# Finding the pressure at which ZrNbPb2O6 (P4/mmm) reaches a target lattice parameter c

We determine at what pressure the lattice parameter c of ZrNbPb2O6 (P4/mmm) comes to 4.015 Å within a tolerance of 0.004 Å. The calculations are carried out with PBEsol in VASP 6.6.1. Within the present set of calculations, the setting can take only the values 0, 4, 8 and 12 GPa, and values in between are not accessible.

We begin at 0 GPa, where the calculation yields 4.094 Å. As the current result is too high and pressure usually shortens the lattice parameters, the search continues on the side this indicates, with 8 GPa. That run gives 4.039 Å.

Drawing a straight line through the two most recent results, we estimate that the target is reached near 11.5 GPa. We therefore run at 12 GPa, the closest available setting, and obtain 4.015 Å. Since this falls inside the tolerance, the search ends, after three runs in total.